Problem: which of the 13 crystals of three elements has a volume per atom of 13.63 Å³, to within 0.80 Å³? The volume per atom is calculated with PBEsol in the unnamed plane-wave code, one candidate at a time.

The table gives the known mean atomic mass of each candidate.

```
candidate         structure  mean atomic mass (u)
CrPdO2                 R-3m                  47.6
ScAl2N3              Cmc2_1                  23.5
Al7GaN8                P3m1                  23.2
CrAgO2                 R-3m                  48.0
Al3Ga5Sb8               R3m                  87.7
Mg9Bi2Sb4              C2/m                  74.9
ZrSiO4             I4_1/amd                  30.6
FeHO2                Pmn2_1                  22.2
Mg2ZnO3               P-3m1                  27.0
CdIn2Se4              P-42m                  94.0
PbTiO3     cubic perovskite                  60.6
ZnCo3C                Pm-3m                  50.8
Sn2Rh3S2               R-3m                  87.2
```

In earlier results for crystals of three elements, the mean atomic mass and volume per atom mostly rise together, a higher mean atomic mass going with a larger volume per atom. This shapes the choice.

1. The calculation for Mg9Bi2Sb4, taken first, gives 26.36 Å³.
2. Above target, so the next candidate has a lower mean atomic mass. This is Mg2ZnO3, at 27.0 u, giving 9.47 Å³.
3. A straight line through the last two results puts the target at a mean atomic mass of about 38.8 u. Of those left, ZrSiO4 is nearest (30.6 u) and gives 10.90 Å³.
4. Since the value falls short of the target, we choose a higher mean atomic mass: CrPdO2 (47.6 u), which gives 11.23 Å³.
5. The result is too low, so a crystal with a higher mean atomic mass comes next: PbTiO3, with a mean atomic mass of 60.6 u. It gives 12.04 Å³.

Result: no crystal found. On the evidence so far and the rule behind the search, the mean atomic mass of the crystal sought is expected to lie between 60.6 u and 74.9 u. The remaining candidates all fall outside this range. For reference, the closest value was 12.04 Å³, obtained for PbTiO3.